## Screening crystals of four elements for a target mean nearest-neighbour distance

Candidates from 13 crystals of four elements are calculated one by one with PBEsol in VASP until one has a mean nearest-neighbour distance of 2.73 Å within 0.02 Å.

Known values of mean atomic mass for the candidates are given below.

```
candidate	structure	mean atomic mass (u)
Ga4SbAsP2	Cm	67
Zn2GeSnAs4	Ama2	78
Cd3Hg3SeS5	Cm	98
Al3Ga2As3P2	Cm	51
RbMgCuF4	P4/mmm	36
HfTaNbSi3	I4mm	89
Sc2TaNbRu4	P4/mmm	96
AlIn2As2P	Cm	73
Ca2MgAsN	P4/mmm	39
ZnCdS2O8	Amm2	31
CsRbTiCl6	F-43m	53
La2TaNbO8	P2	57
HfTi2Pb3S9	Cmmm	79
```

Earlier results for crystals of four elements show that those with a higher mean atomic mass mostly have a larger mean nearest-neighbour distance, which guides the choice. For the first candidate, AlIn2As2P, the mean nearest-neighbour distance is 2.46 Å. A higher mean atomic mass should raise the result, so Sc2TaNbRu4 (96 u) is calculated next, giving 2.72 Å. The search therefore ends here, with this crystal as the one sought.